**A crystal with the wanted minimum direct gap among crystals of three elements**

This search covers 10 crystals of three elements. The aim is a minimum direct gap of 0.971 eV, within 0.070 eV, calculated with AM05 in Elk, one crystal after another. We take structures that were relaxed beforehand with r2SCAN, not with the method of these calculations. The mean atomic mass is already known for every candidate:

| candidate | mean atomic mass (u) |
|---|---|
| GaAlSb2 (P3m1) | 85.1 |
| GaAlAs2 (P3m1) | 61.6 |
| GaAlP2 (P3m1) | 39.7 |
| Al3SbAs2 (P3m1) | 58.8 |
| Ge3SnO8 (P2/m) | 38.7 |
| HfGe3O8 (P2/m) | 43.7 |
| NaAuBr2 (R-3m) | 94.9 |
| Zn3BeS4 (P3m1) | 41.7 |
| Ca2MgTe3 (P-3m1) | 81.2 |
| AlAgTe2 (P-4m2) | 97.5 |

For crystals of three elements, earlier results link a higher mean atomic mass to a smaller minimum direct gap in most cases. That guides which candidate comes next.

1. Starting candidate Zn3BeS4. Result: 2.609 eV.
2. That is too high, so we move to a crystal with a higher mean atomic mass: NaAuBr2, at 94.9 u. It gives 0.946 eV.

This crystal fits 0.971 eV, so the search closes after two runs.